Biaxial strain in the (0001) plane needed for a target minimum direct gap in SiC (wurtzite)

The biaxial strain in the (0001) plane giving SiC (wurtzite) a minimum direct gap of 4.067 eV (within 0.020 eV) is sought. Each run uses r2SCAN+D4 in VASP 6.6.1. Runs are available only at 0, +1, +2 and +3 %.

At 0 %: 4.503 eV.

Result of the first run is above the target. That run already sat at the limit of the range, so the search can only move one way. +2 % gives 4.217 eV.

Estimate by straight line: +3.0 %. Next run at +3 %: 4.072 eV.

That meets the tolerance. No further runs needed.